At which share of S replaced by Se does the band gap of AlGaS3 (Cm) reach 0.78 eV, within 0.03 eV? Calculations with PBEsol in Quantum ESPRESSO answer this question. For this search, the permitted settings are 0, 33.3, 50, 83.3 and 100 % and no others.

At 100 %, the first run gives 0.69 eV. A value that is too low, from a first run at an extreme setting, leaves settings on one side only. Next in line was 50 %, which gave 0.80 eV.

That is close enough to 0.78 eV, so the search stops after two runs. About 59.1 % would give exactly 0.78 eV, interpolating between the runs.